At which biaxial strain in the (100) plane does the volume per atom of Si5GeN8 (I-4) hit 10.00 Å³, within 0.02 Å³? We find out by running PBEsol calculations in the unnamed plane-wave code. We can run the calculations at 0, +1.5, +3 and +4.5 % and at no other settings.

At +3 %, the first result is 10.15 Å³. So far the result is too high. We know that stretching a crystal usually gives it more volume, so that points to +1.5 % as the next setting. It gives 10.01 Å³. Good enough: it is inside the tolerance band around 10.00 Å³, so no further runs are needed.